**Tuning the lattice parameter a of W2Te3Se (single layer) by share of W replaced by Mo**

We searched for the share of W replaced by Mo that brought the lattice parameter a of W2Te3Se (single layer) to 3.4071 Å, to within 0.0003 Å, using LDA calculations in SIESTA 5.4.2. Only a fixed set of settings was available for the simulations: 0, 25, 50, 75 and 100 %.

Starting at 75 %, the calculation returned 3.3992 Å. Since the result fell short and a single run said nothing about the direction, 50 % was tried next. It gave 3.4038 Å. According to a linear estimate from the last two points, the target lay at about 32 %. The run at 25 %, the nearest setting, gave 3.4065 Å. The change was in the right direction but too small, so 0 % was tried next and gave 3.4072 Å. This result fell within the tolerance, so no further runs were needed. In all, the search took four runs.